## Which value of the biaxial strain in the (100) plane brings B3P2N (Imm2) to the wanted volume per atom

The question was what biaxial strain in the (100) plane brings the volume per atom of B3P2N (Imm2) to 9.86 Å³, give or take 0.03 Å³. I searched for the answer with PBEsol in VASP 6.6.1. Runs are possible only at 0, +1, +2 and +3 %.

My first run, at +1 %, gave 9.68 Å³. The value so far was too low. Since stretching a crystal usually gives it more volume, I knew which side to go to, and the next run at +2 % gave 9.85 Å³. This meets the target of 9.86 Å³ within the tolerance, and I ended the search after two runs.